This record asks which of 10 crystals with the hcp structure has a minimum optical phonon frequency of 225.8 cm⁻¹, to within 5.0 cm⁻¹. The minimum optical phonon frequency is calculated for one candidate at a time with CHGNet 0.3.0 in the chgnet package.

Previous calculations supply the mean nearest-neighbour distance of each candidate, shown in the table that follows.

| candidate | mean nearest-neighbour distance (Å) |
|---|---|
| Cu | 2.547 |
| Zr | 3.212 |
| Pd | 2.786 |
| Mg | 3.164 |
| Co | 2.481 |
| Be | 2.251 |
| Sr | 4.265 |
| Ni | 2.475 |
| Hf | 3.162 |
| Lu | 3.471 |

The choice was guided by earlier results for crystals with the hcp structure: where the mean nearest-neighbour distance is larger, the minimum optical phonon frequency is mostly lower.

First candidate: Mg, 85.7 cm⁻¹. With the result too low, the next choice is Be, which has a smaller mean nearest-neighbour distance (2.251 Å). The calculation gives 225.0 cm⁻¹. This crystal is therefore the one sought, and the search ends here.